Which of these 13 crystals that contain tin has a Debye temperature of 179.6 K, within 10.0 K? We find out by calculating one candidate after another with MACE-MPA-0 in MACE. For every candidate, the mean nearest-neighbour distance is available from earlier calculations. They are listed below.

| candidate | mean nearest-neighbour distance (Å) |
|---|---|
| Cu3Sn (Pmmn) | 2.64 |
| YMn6SiGe2Sn3 (P-6m2) | 2.64 |
| Cu2PdSn (P2_1/m) | 2.64 |
| SiGeSn4N8 (Pm) | 1.90 |
| Ag12Sn3Sb (Pmm2) | 2.99 |
| Si6SnC (R3m) | 2.15 |
| Ni3Cu2Ag3Sn4 (P2/m) | 2.60 |
| MoSn3S8 (R-3m) | 2.52 |
| CdSnTeS (R3m) | 2.89 |
| MnNi6Sn (P4/mmm) | 2.53 |
| Ba2Zr3SnO9 (P4/mmm) | 2.29 |
| Mg4SiGeSn2O12 (R3) | 1.93 |
| BaSrTaSnO6 (P4/mmm) | 2.20 |

In earlier results for crystals that contain tin, mean nearest-neighbour distance and Debye temperature mostly move in opposite directions: a larger mean nearest-neighbour distance, a lower Debye temperature. That tells us where to look.

Mg4SiGeSn2O12 first. Its Debye temperature is 685.0 K.

Too high, so we go to a larger mean nearest-neighbour distance: Ag12Sn3Sb (2.99 Å), which gives 174.4 K.

This is the crystal that was sought, with a value matching 179.6 K.